For WSi3C4 (P3m1), we vary the biaxial strain in the (0001) plane until the density matches 5.703 g/cm³ to within 0.010 g/cm³, calculated with PBE in VASP 6.6.1. Runs can be carried out only at 0, +0.75, +1.5 and +2.25 %, with no intermediate settings.

The search begins at 0 %, with a result of 5.905 g/cm³. +0.75 % is chosen next because the value is too high and stretching a crystal usually lowers its density. This run gives 5.834 g/cm³.

Drawing a straight line through the last two results points to about +2.13 %. The run at +2.25 %, closest to this, gives 5.697 g/cm³. This lies within the tolerance, and the search ends after three runs.